A target substitution energy among gold-doped crystals that contain silicon

The question is which of 9 gold-doped crystals that contain silicon has a substitution energy of 0.7 eV, within 0.1 eV. The substitution energy is calculated one candidate at a time with PBE in VASP 6.6.1. Earlier calculations give the change in volume per atom for every candidate. The following table lists them.

| candidate | crystal structure | defect | change in volume (%) |
|---|---|---|---|
| NiPt4Si5 | P3m1 | Au-doped, cell of 30 atoms | 0.76 |
| PdPt3Si2 | C222 | Au-doped, cell of 24 atoms | 1.05 |
| PdPt3Si4 | Pm | Au-doped, cell of 32 atoms | 0.92 |
| CoNi3Si8 | Cmmm | Au-doped, cell of 24 atoms | 4.57 |
| NiPdSi2 | P2_1/m | Au-doped, cell of 32 atoms | 0.92 |
| Zn2SiO4 | I-42d | Au-doped, cell of 28 atoms | 2.27 |
| LaRu2Si2 | I4/mmm | Au-doped, cell of 25 atoms | 0.41 |
| CoNi2RuSi8 | P4/mmm | Au-doped, cell of 24 atoms | 3.83 |
| Pt2MoSi3 | Pmc2_1 | Au-doped, cell of 24 atoms | 0.65 |

Earlier results for gold-doped crystals that contain silicon show that those with a larger change in volume per atom mostly have a higher substitution energy. This trend guides the choice of candidates.

1. The first candidate is Au-doped PdPt3Si4. Its substitution energy comes out as 1.6 eV.
2. This is too high. A crystal with a smaller change in volume per atom is next: Au-doped LaRu2Si2, with 0.41 %. It gives 0.7 eV.

This matches the target of 0.7 eV within the tolerance. It is the crystal that was sought.